# Screening crystals that contain titanium for a target transverse speed of sound

This section follows a search through 9 crystals that contain titanium for a transverse speed of sound of 3.34 km/s, with a tolerance of 0.08 km/s, where each candidate was calculated in turn with optB88-vdW in CP2K.

The table below lists the volume per atom of each candidate, as known from earlier calculations.

\begin{tabular}{lr}
\hline
candidate & volume per atom (Å³) \\
\hline
TiPdSn (half-Heusler) & 20.273 \\
BaTiO3 (cubic perovskite) & 13.094 \\
TiB (rock salt) & 11.661 \\
CaTiO3 (cubic perovskite) & 11.648 \\
TiZn3 (Cu3Au type) & 15.205 \\
HfTiC2 (P4/mmm) & 11.456 \\
Ba2TiSnO6 (Fm-3m) & 13.949 \\
Ti3AuC (Pm-3m) & 14.560 \\
TiRu (CsCl type) & 14.565 \\
\hline
\end{tabular}

The choice of candidates was guided by a trend seen earlier for crystals that contain titanium: where the volume per atom is larger, the transverse speed of sound is mostly lower.

The first calculation, for BaTiO3, gives a transverse speed of sound of 4.32 km/s. Being too high, the result leads to TiRu, a candidate with a larger volume per atom of 14.565 Å³. Its calculation gives 3.54 km/s. The two most recent results, joined by a straight line, point to a volume per atom near 14.942 Å³, and TiZn3, with 15.205 Å³ the closest of those left, gives 2.52 km/s. Taken together, the results so far and the rule guiding the search place the sought crystal at a volume per atom between 14.565 Å³ and 15.205 Å³. None of the untried candidates falls in that interval, so the search ends here without a match. The nearest result was that of TiRu, at 3.54 km/s.